At what biaxial strain in the (0001) plane does the strain normal to the plane of FeRuBi2O6 (R3) come to 3.93 %, within 0.40 %? Calculations with PBEsol in VASP 6.6.1 provide the answer. I could run the calculations only at the following settings: -2, -1, +1 and +2 %.

My first calculation was made at +2 % and gave -3.32 %. It is known that a crystal that is stretched in a plane usually gets thinner across it. Because the current value was too low, this pointed to -1 % as the next setting, and the run there gave 2.00 %. A straight line through the last two runs reaches the target at about -2.1 %. The nearest available setting is -2 %, and it gave 3.96 %. The result meets the target of 3.93 % within the tolerance, which ended the search after three runs.